# Biaxial strain in the (010) plane needed for a chosen minimum optical phonon frequency in PbCl2 (Pnma)

Question: at which biaxial strain in the (010) plane does the minimum optical phonon frequency of PbCl2 (Pnma) reach 15 cm⁻¹, within 1 cm⁻¹? We answer this with PBEsol calculations in VASP. The list of possible settings is fixed: 0, +1.2, +2.4 and +3.6 %. Runs at other settings are not possible.

At 0 %, the first calculation gives 26 cm⁻¹. The opening run used one end of the settings. Its value is above what we want. Only the settings on one side can help now. With +1.2 %, the result is 22 cm⁻¹. A straight line through the last two points hits the target near +3.3 %. Running at +3.6 %, the closest setting, gives 15 cm⁻¹. That is close enough to 15 cm⁻¹. We stop after three runs.

Here is the full list of runs. The order is the order in which they were made.

| strain (%) | min. optical phonon at Γ (cm⁻¹) |
|---|---|
| 0 | 26 |
| 1.2 | 22 |
| 3.6 | 15 |